How a crystal with a target refractive index is picked out from crystals of space group P-3m1

Among 11 crystals of space group P-3m1, the one with a refractive index of 2.643 is to be found, to within 0.040. The candidates are calculated one at a time in VASP with PBE.

Earlier calculations have provided the band gap of all candidates. They are collected in the following table.

| candidate | band gap (eV) |
|---|---|
| CsLi3O2 | 2.061 |
| Li2HfN2 | 1.887 |
| Na3ICl2 | 2.961 |
| BaSr2TiSn2O9 | 2.546 |
| Sr2CaO3 | 3.326 |
| Al2InN3 | 2.345 |
| NaLiTa2O4 | 1.607 |
| Ba3CaNb2O9 | 2.845 |
| CsTlBr2 | 3.144 |
| CsAg3O2 | 1.381 |
| CsKI2 | 3.764 |

The choice of candidates can be guided by earlier results for crystals of space group P-3m1. In those, the refractive index was mostly lower when the band gap was larger.

1. To begin with, the refractive index of BaSr2TiSn2O9 is calculated. It is 2.207.
2. This result is too low, so a crystal with a smaller band gap is chosen next: Li2HfN2, whose band gap is 1.887 eV. It gives 2.661.

With this crystal the target is reached, so no further candidates need to be calculated.